For LaTiAl4 (P6/mmm), the aim is a volume per atom of 20.133 Å³, within 0.020 Å³, and the quantity to be varied is the strain along [11-20] under uniaxial stress. The calculations were carried out at the r2SCAN+SOC level in the unnamed code. Calculations are, however, available only at 0, +1.5, +3 and +4.5 %, so the answer must be drawn from these settings alone.

Starting at +4.5 %, one obtains 20.574 Å³. It is known that stretching a crystal usually gives it more volume. As the result obtained so far is too high, the search moves accordingly to +3 %, where the value is 20.415 Å³.

Drawing a straight line through the two most recent results, one expects the target at roughly +0.3 %. At 0 %, the nearest available setting, the value is 20.121 Å³. The result lies within the tolerance, so no further runs are needed.